## Crystals of space group P-6m2: selection of a candidate by density

Calculations with PBE, performed in VASP for one candidate at a time, are used to find which of 11 crystals of space group P-6m2 has a density of 4.786 g/cm³ to within 0.300 g/cm³. Known values of the mean atomic mass are listed for each candidate in the table below.

| candidate | mean atomic mass (u) |
|---|---|
| Co3Rh | 69.9 |
| CoCuS2 | 46.6 |
| TaW4CN4 | 98.4 |
| MgSi3 | 27.1 |
| KHfAsCl2 | 72.7 |
| GaTl6Sb | 177.2 |
| MnZn3 | 62.8 |
| In2NiCu2Pd | 87.0 |
| Cu6AgPt | 85.5 |
| WMoN2 | 77.0 |
| MgHfIn2O6 | 52.8 |

The choice of candidates is guided by earlier results for crystals of space group P-6m2, in which a higher mean atomic mass mostly accompanies a higher density. The first candidate is WMoN2, with a calculated density of 12.515 g/cm³. As the result exceeds the target, the next candidate should have a lower mean atomic mass. MgSi3, at 27.1 u, is chosen and yields 2.723 g/cm³. The last two results, joined by a straight line, point to a mean atomic mass of about 37.6 u. Calculation for the nearest remaining candidate, CoCuS2 with 46.6 u, returns 4.700 g/cm³. This crystal therefore meets the target of 4.786 g/cm³, and the search concludes after three runs.